The aim is to locate the strain along [0001] under uniaxial stress for which Hg2TeSe (R3m) has a mean nearest-neighbour distance of 2.7514 Å, accurate to 0.0009 Å, and VASP calculations at the PBE level serve this purpose. Because runs can be performed only at -2, -1, 0, +1 and +2 %, the discussion that follows is confined to these settings.

At 0 %, the initial calculation yields 2.7558 Å. The result so far was too high, and since stretching a crystal usually moves its atoms apart, the next run used -1 %, which gave 2.7512 Å. As this result falls within the tolerance around the target of 2.7514 Å, the search stopped at this point.